The strain along [001] under uniaxial stress at which In7AsP6 (Imm2) reaches a target volume per atom

We look for the strain along [001] under uniaxial stress that brings the volume per atom of In7AsP6 (Imm2) to 26.729 Å³ within 0.006 Å³, using PBE in Quantum ESPRESSO. Runs are possible at -1.5, -1, -0.5 and 0 %, and at no other setting.

The search begins at 0 %, which gives 26.816 Å³. The current result is too high. We use the fact that stretching a crystal usually gives it more volume and choose -0.5 % as the next setting. This run gives 26.772 Å³.

Through the last two results, a straight line hits the target near -0.99 %. At -1 %, the nearest setting we can use, we get 26.732 Å³. This matches the target 26.729 Å³ within the tolerance, so no further run is needed. The search uses three runs.